At which biaxial strain in the (10-10) plane does the maximum zone-centre phonon frequency without LO shift of AlCuO2 (P6_3/mmc) hit 864.0 cm⁻¹, within 2.0 cm⁻¹? We find out by running HSEsol calculations in the unnamed plane-wave code. Keep in mind that the calculations can only be done at -0.8, 0, +0.8 and +1.6 %.

Our first run is at 0 %. It comes out at 886.7 cm⁻¹. Since the result is too high and a single run gives no direction, we add a run at +0.8 %, which gives 875.2 cm⁻¹.

A linear estimate from the last two points puts the target near +1.58 %, so we run the closest setting, +1.6 %, and get 864.3 cm⁻¹. Good enough: it is inside the tolerance band around 864.0 cm⁻¹, so no further runs are needed.